Our target is a minimum direct gap of 0.197 eV, within 0.030 eV, among 9 crystals of space group P3m1 that contain phosphorus. The minimum direct gap is calculated one crystal at a time with PBE in GPAW. The geometries come from an earlier relaxation with LDA. Here are the candidates with their known mean atomic mass:

```
candidate  mean atomic mass (u)
Ga2AsP                       61
Ga6As5P                      69
Ga7InP8                      53
B6Sb5P                       59
Ga3AsP2                      58
Al3SbAsP                     51
Al6As5P                      47
In2AsP                       84
B3SbAsP                      43
```

Among crystals of space group P3m1 that contain phosphorus, a higher mean atomic mass mostly goes with a smaller minimum direct gap, according to earlier results. That helps us pick the next candidate. Our first calculation, for Al6As5P, gives 2.123 eV. That is too high, so next we take a crystal with a higher mean atomic mass: In2AsP, whose mean atomic mass is 84 u. It gives 0.190 eV. So this is the crystal we wanted, and the search ends here.